The aim is to find the pressure at which NiSi2 (fluorite) has a minimum optical phonon frequency of 329 cm⁻¹, to within 1 cm⁻¹. Runs are made with PBEsol in the unnamed plane-wave code. The available settings are 0, 2, 4, 6 and 8 GPa. Runs at other values are not possible.

At 4 GPa the result is 325 cm⁻¹. The value is below the target. With a single point the direction is not yet known, so we try 2 GPa next and get 318 cm⁻¹. A straight line through the last two runs reaches the target at about 5.1 GPa. The nearest available setting is 6 GPa, which gives 332 cm⁻¹. Result: no setting found. Between 4 GPa and 6 GPa there is no further setting to try, and the target 329 cm⁻¹ lies between their results without either being within the tolerance. Closest: 6 GPa, 332 cm⁻¹. Estimated crossing by a straight line: about 5.1 GPa.